# Finding a crystal with the wanted density among crystals that contain vanadium

Which of these 11 crystals that contain vanadium has a density of 6.7 g/cm³, within 0.2 g/cm³? I calculated the density with PBE in VASP, one candidate at a time. Known mean atomic mass of the candidates:

| candidate | mean atomic mass (u) |
|---|---|
| Ta3VO10 (Pmm2) | 54 |
| Ta2V3Mo3 (Pmm2) | 100 |
| VMoN2 (P-3m1) | 44 |
| HfVGe (I4/mmm) | 101 |
| VMoC (P3m1) | 53 |
| MgV2O6 (C2/m) | 25 |
| Nb2VN3 (Pmn2_1) | 46 |
| VW2Si4Ge2 (Fmmm) | 75 |
| Ba2TiVO6 (P4/mmm) | 47 |
| Li2V3MnO8 (P6_3mc) | 25 |
| Cs2VBiO4 (C2) | 74 |

For crystals that contain vanadium, earlier results point to a pattern: a higher mean atomic mass usually comes with a higher density. That is what I went by here.

The search starts at Cs2VBiO4, whose density is 4.8 g/cm³.

Below the target, so I went to a higher mean atomic mass. Ta2V3Mo3 (100 u) gives 10.7 g/cm³.

Drawing a straight line through the last two results points to a mean atomic mass near 82 u. I ran VW2Si4Ge2, with 75 u, and got 8.9 g/cm³.

After three runs, the search ends without a match. Going by the results so far and the rule I used to pick candidates, the crystal I am after should have a mean atomic mass between 74 u and 75 u, but none of the untried candidates falls in that range. The closest I got was Cs2VBiO4, at 4.8 g/cm³.